Using rev-vdW-DF2 in VASP 6.6.1, we calculate the effective hole mass of one candidate after another from 13 sheets that contain germanium until one comes within 0.04 mₑ of 0.44 mₑ. Earlier calculations give the minimum direct gap for every candidate, as set out in the following table.

| candidate | form | minimum direct gap (eV) |
|---|---|---|
| GeSnBi4Te8 | 2 layers | 0.551 |
| GeSnSeS | 3 layers | 1.032 |
| Sc2Ge2S5 | single layer | 1.060 |
| GeI2 | 4 layers | 2.024 |
| Ge2Sn2Se3S | 2 layers | 0.912 |
| GeAs | single layer | 1.443 |
| GeSiO3 | 2 layers | 3.769 |
| Ge2TeSe | 3 layers | 0.465 |
| Ge5Sn3Se5S3 | single layer | 0.998 |
| TlGeF3 | 2 layers | 3.536 |
| GeTe | single layer | 0.914 |
| GeSnS2 | 3 layers | 0.984 |
| Ge2PBr | single layer | 1.222 |

Within sheets that contain germanium, earlier calculations suggest that a larger minimum direct gap usually comes with a larger effective hole mass. That tendency guides which candidate is tried next.

Starting with Ge5Sn3Se5S3, we obtain an effective hole mass of 0.27 mₑ.

Since the value falls short of the target, the next candidate should have a larger minimum direct gap. This is Ge2PBr, at 1.222 eV, which yields 0.53 mₑ.

Assuming a straight line through the last two results gives an estimated minimum direct gap of 1.144 eV. Of the candidates still open, Sc2Ge2S5, with 1.060 eV, is closest. It gives 1.18 mₑ.

Contrary to the rule of thumb, Sc2Ge2S5 takes us further from the target. Clearly minimum direct gap is not the only factor, and we continue. Since the value exceeds the target, the next candidate should have a smaller minimum direct gap. This is GeSnSeS, at 1.032 eV, which yields 0.46 mₑ.

Since this agrees with 0.44 mₑ, the crystal sought has been found, after four runs.